The aim is to find the strain along [010] under uniaxial stress at which Co2RhIr (Cm) has a uniaxial stress of 7.5 GPa, to within 0.8 GPa. Calculations use PBEsol in VASP 6.6.1. Only the settings -2, -1, +1 and +2 % can be computed, and the search is restricted to them.

Starting from +1 %, the calculation returns 3.9 GPa.

The current result is too low, and more stretching needs more tensile stress. The search accordingly continues with +2 % and obtains 7.4 GPa.

This is within the tolerance, so the search stops here.